Using VASP 6.6.1 at the PBEsol level, we search for the biaxial strain in the (11-20) plane at which Sn (P6_3/mmc) attains a mean nearest-neighbour distance of 2.7845 Å, to within 0.0020 Å. The search is restricted to the discrete settings -3, -2, -1 and 0 %.

Starting at 0 %, we obtain 2.8263 Å. The present value is too high. Because stretching a crystal usually moves its atoms apart, the appropriate next setting is -2 %, and this yields 2.7966 Å. The last two runs, joined by a straight line, indicate a setting of about -2.8 %. The nearest available choice is -3 %, returning 2.7840 Å. This value meets the target within the tolerance, and no further calculations are required.